To find out which strain along [0001] under uniaxial stress brought the density of NbW2CN2 (P-6m2) to 13.665 g/cm³ (within 0.020 g/cm³), I did a series of calculations in VASP 6.6.1 with LDA. The set of settings open to calculation was -2.4, -1.2, 0, +1.2 and +2.4 %, and nothing else.

My first run was at 0 %. It gave 13.589 g/cm³. With the result too low, I used the fact that stretching a crystal usually lowers its density to pick the side of the next step. −1.2 % gave 13.676 g/cm³. That was within the tolerance of the target, so the search stopped there.